Required share of Cl replaced by Te for a given distance to the site's neighbours of BeCl2 (Ibam)

This memo records a search for the share of Cl replaced by Te at which BeCl2 (Ibam) reaches a distance to the site's neighbours of 2.0329 Å, give or take 0.0200 Å. All runs use r2SCAN+D3(BJ) in VASP. For this check, calculations are possible at 0, 5, 12.5 and 25 % only, and I cannot add intermediate settings.

Starting point: 25 %, with a result of 2.4347 Å. The first run was at the end of the setting range, and its value was too high. With only one direction left, I moved to 12.5 %, which gave 2.4232 Å.

Since the change went the right way but fell short, the next setting is 5 %, further along. Result: 2.4165 Å. The direction was right, but the step was too short. The next run is at 0 %, with 2.0258 Å. That is within tolerance, so I stopped there.